# Crystals of space group R-3m with a desired formation energy

The target is a formation energy of -0.5260 eV/atom within 0.0600 eV/atom. Candidates are 13 crystals of space group R-3m, calculated successively with r2SCAN in VASP.

From earlier calculations, the candidates have the following mean nearest-neighbour distances:

| candidate | mean nearest-neighbour distance (Å) |
|---|---|
| NiO | 2.0814 |
| Al4CoIr2 | 2.5027 |
| ThPb | 3.4689 |
| ZrHfS4 | 2.5490 |
| Sc2GeTe2Se2 | 2.6737 |
| Cs4CdNi3F12 | 2.2352 |
| K4ZnP2 | 2.8283 |
| K4HgP2 | 2.9125 |
| CuBiTe2 | 2.9285 |
| Ti3V2N5 | 2.0867 |
| Cd4SnTe5 | 3.0391 |
| TiMo3 | 2.7109 |
| Si3Ge3N8 | 1.8898 |

Among crystals of space group R-3m, a larger mean nearest-neighbour distance has mostly gone with a higher formation energy in earlier results, and this guides the search.

NiO is tried first, with a formation energy of -1.2039 eV/atom. The result falls short of the target. Next is Al4CoIr2, with a larger mean nearest-neighbour distance of 2.5027 Å, which yields -0.8130 eV/atom. The linear estimate is a mean nearest-neighbour distance of about 2.8120 Å. K4ZnP2, whose mean nearest-neighbour distance is 2.8283 Å, comes nearest and gives -0.5220 eV/atom. With this result, the crystal matching -0.5260 eV/atom is found.